The aim was to find the uniaxial strain along x for which the pressure of MoTe2 (P6_3/mmc) equals 1.1 GPa within 0.1 GPa. All runs used PBE+D3(BJ) in the unnamed plane-wave code. Calculations are available only at the following settings: -2.4, -1.8, -1.2 and −0.6 %.

At −2.4 %, the calculation gives 1.6 GPa.

It is known that stretching a crystal lowers the pressure in it. As the value so far was too high, the search moved to −1.8 %, where the result was 1.1 GPa. The search concludes at −1.8 %, whose value of 1.1 GPa meets the target.